### Adjusting pressure to set the lattice parameter a of In3Ni2Cu3Pd4 (P3m1)

The question was at which pressure the lattice parameter a of In3Ni2Cu3Pd4 (P3m1) reached 4.310 Å, within 0.004 Å. It was answered with PBEsol calculations in VASP. Runs were available for 0, 3, 6 and 9 GPa, and only for these.

The first run, at 6 GPa, gave 4.288 Å.

0 GPa was run next and gave 4.337 Å. It lay on the side indicated by physics, since pressure usually shortens the lattice parameters and the value so far had been too low.

The straight line through the last two points crossed the target at about 3.3 GPa. At 3 GPa, the nearest setting, the result was 4.311 Å.

The result lay within the tolerance of the target, so no further runs were made.